### Looking through crystals of space group P3m1 for a given maximum zone-centre phonon frequency without LO shift

I want to find which of 9 crystals of space group P3m1 has a maximum zone-centre phonon frequency without LO shift of 90.0 cm⁻¹, within 20.0 cm⁻¹. I calculate the maximum zone-centre phonon frequency without LO shift one candidate at a time with SevenNet-0 in SevenNet.

For reference, here is the bulk modulus of every candidate from earlier calculations.

```
candidate,bulk modulus (GPa)
LaY,30.00
CoPdPt,163.91
SiGe11,49.77
LuYO3,152.25
VSiC2,198.95
ZrSi5C6,201.48
Al3CoCu,121.07
NbSi7C8,204.76
Zr3Ni2PdSi3,135.99
```

Among crystals of space group P3m1, a higher bulk modulus has mostly gone with a higher maximum zone-centre phonon frequency without LO shift in earlier results, so I let that guide which candidate to try.

I start with VSiC2, which gives 752.0 cm⁻¹.

The result is too high. Next is SiGe11, whose bulk modulus is lower at 49.77 GPa, and it gives 310.1 cm⁻¹.

That is too high, so I take a crystal with a lower bulk modulus: LaY, with 30.00 GPa. It gives 89.5 cm⁻¹.

So this is the one, found after three runs.